Biaxial strain in the (0001) plane as a route to a target volume per atom in BaSrMn2O6 (P6_3/mmc)

Calculations with PBEsol in GPAW are used to find at which biaxial strain in the (0001) plane the volume per atom of BaSrMn2O6 (P6_3/mmc) comes to 12.487 Å³, within 0.030 Å³. Runs could be performed at 0, +1, +2 and +3 % and at no other settings.

A first calculation at +1 % gives 12.315 Å³.

Here the value was too low, and stretching a crystal usually gives it more volume. The next setting chosen on that basis was +3 %, giving 12.686 Å³.

A straight line through the last two runs reaches the target at about +1.9 %. The nearest available setting is +2 %, which gives 12.499 Å³.

Since this is within the tolerance of the target value, the search was complete after three runs.